The aim is to find, among 10 crystals with the Heusler structure, one whose transverse speed of sound comes to 3.309 km/s, within 0.060 km/s. I ran SevenNet-0 in SevenNet for one candidate at a time. From earlier calculations I already have the volume per atom of every candidate. They are listed here:

```
candidate  volume per atom (Å³)
Al2CoRh                    12.7
GaFeCo2                    11.7
LiCo2Si                    10.3
LiGa2Co                    12.7
TaNbW2                     17.1
InFeCo2                    13.3
TiTaW2                     16.5
LiSc2Co                    16.9
AlFeCo2                    11.6
VCr2Sn                     14.1
```

I chose candidates using a trend from earlier results for crystals with the Heusler structure. Within this group, a larger volume per atom is mostly accompanied by a lower transverse speed of sound. I calculated LiGa2Co first. The result was 1.645 km/s. That is too low, so I moved to a crystal with a smaller volume per atom: LiCo2Si, at 10.3 Å³. It gave 3.268 km/s. With this result within the tolerance, the search is over after two runs, and this is the crystal I was after.